## Picking one of the crystals of space group C2/m that contain nickel by its maximum zone-centre phonon frequency without LO shift

The question here is which of 8 crystals of space group C2/m that contain nickel has a maximum zone-centre phonon frequency without LO shift of 307.15 cm⁻¹, within 5.00 cm⁻¹, where the maximum zone-centre phonon frequency without LO shift is calculated with PBEsol in VASP one candidate at a time. Each candidate's mean atomic mass is known in advance, as shown in the following table.

| candidate | mean atomic mass (u) |
|---|---|
| CoNi3 | 58.8 |
| NiPd | 82.6 |
| Al3Ni2Rh | 50.2 |
| Zn2Ni3Sn2 | 77.8 |
| Al5Ni | 32.3 |
| Al5CoNi2Rh2 | 51.7 |
| AlNi | 42.8 |
| TiAl6Ni | 33.6 |

Since earlier results for crystals of space group C2/m that contain nickel show that those with a higher mean atomic mass mostly have a lower maximum zone-centre phonon frequency without LO shift, we let the mean atomic mass guide which candidate comes next.

1. The first candidate is TiAl6Ni, and its maximum zone-centre phonon frequency without LO shift comes out as 372.91 cm⁻¹.
2. That is too high, so a crystal with a higher mean atomic mass is next: Al5CoNi2Rh2, whose mean atomic mass is 51.7 u. It gives 380.56 cm⁻¹.
3. The result for Al5CoNi2Rh2 moved away from the target, against the rule of thumb, so the mean atomic mass is clearly not all that counts. The search continues. Because the result is too high, we choose Zn2Ni3Sn2 next, whose mean atomic mass of 77.8 u is higher. Its value is 255.03 cm⁻¹.
4. Because the result is too low, we choose CoNi3 next, whose mean atomic mass of 58.8 u is lower. Its value is 305.53 cm⁻¹.

With this result the search is complete, as this crystal is the one we set out to find.